Which biaxial strain in the (0001) plane gives ZrTiNb2N4 (R3m) a mean nearest-neighbour distance of 2.1609 Å, within 0.0010 Å? We find out by calculation with PBEsol in Quantum ESPRESSO 7.5. Only the settings -2, -1, 0, +1 and +2 % are open to us.

The starting point is 0 %. There the value is 2.1733 Å. At this point the value is too high. A known fact helps here: stretching a crystal usually moves its atoms apart. It points the search toward -1 %. The value for -1 % is 2.1652 Å. Fitting a straight line to the last two runs gives about -1.5 %. So the next run is at -2 %. It gives 2.1581 Å. The target of 2.1609 Å is bracketed by -2 % and -1 %. There is no setting between these two. Neither result is within the tolerance. We report -2 % as closest, with 2.1581 Å. A straight line between the two results hits the target at roughly -1.6 %.